The question is which pressure brings the density of ZnTe (zinc blende) to 5.7 g/cm³, within 0.1 g/cm³. It is answered with PET-OMAD-S in UPET. The data set covers 0, 1.5, 3 and 4.5 GPa and no other settings.

Run 1 is at 4.5 GPa. The result is 6.2 g/cm³.

The value so far is too high. Since pressure raises the density, the next run uses 3 GPa. It gives 6.0 g/cm³.

This is closer, but not close enough. We go further, to 1.5 GPa. The result is 5.9 g/cm³.

Still short of the target. We continue in the same direction to 0 GPa, which gives 5.7 g/cm³.

The result is within the tolerance, so no further run is needed.